The question was which biaxial strain in the (0001) plane brings the c-axis product of resistivity and mean free path of Zn (hcp) to 7.0 ×10⁻¹⁶ Ω m², give or take 0.1 ×10⁻¹⁶ Ω m². I answered it with r2SCAN runs in the unnamed plane-wave code. We can only run it at -2.4, -1.2, 0, +1.2 and +2.4 %.

I began with a run at -2.4 %. It came out at 8.8 ×10⁻¹⁶ Ω m². The first run used a setting at one end of the range, and its value was too high. So only settings on one side are left. Next I tried 0 %. It gives 7.0 ×10⁻¹⁶ Ω m². This lies within the tolerance of the target. The search took two runs.